The goal was to identify which of 11 films with (10-10) faces has an ionisation energy of 4.32 eV to within 0.06 eV. For this purpose, the ionisation energy was calculated with PBE in CP2K, one candidate after another.

The following table gives, for each candidate, the band gap known from earlier calculations.

| candidate | crystal structure | film | band gap (eV) |
|---|---|---|---|
| SiGe(10-10) | wurtzite | 10.1 Å, H-capped | 0.88 |
| AlGa2In3N6(10-10) | P31m | 10.1 Å | 0.85 |
| Cs2BrCl(10-10) | R-3m | 5.9 Å | 3.89 |
| ZnHgSe2(10-10) | P6_3mc | 3.7 Å | 1.19 |
| Sc2InN3(10-10) | – | 11 Å, N at the surface | 0.33 |
| ZnS(10-10) | P6_3mc | 10.0 Å | 1.91 |
| BP(10-10) | – | 8 Å, B at the surface | 0.71 |
| AlIn5N6(10-10) | P31m | 10.5 Å | 0.59 |
| GeSn(10-10) | P-3m1 | 3.8 Å, H-capped | 0.40 |
| Zn2SeS(10-10) | P6_3mc | 6.8 Å | 1.75 |
| GaP(10-10) | wurtzite | 13.4 Å | 1.40 |

For films with (10-10) faces, a larger band gap has mostly been found alongside a higher ionisation energy in earlier results, which informed the order in which candidates were examined.

We began with AlIn5N6(10-10), for which the calculation yields 5.35 eV. This is above the target, so we turned to a crystal with a smaller band gap, namely Sc2InN3(10-10) (0.33 eV), which gives 3.74 eV. Going by a linear estimate through the last two results, the target lies at a band gap near 0.42 eV. Among the remaining crystals, GeSn(10-10) is closest with 0.40 eV, and it gives 4.29 eV. With agreement within the tolerance, this crystal is the one sought, found after three runs.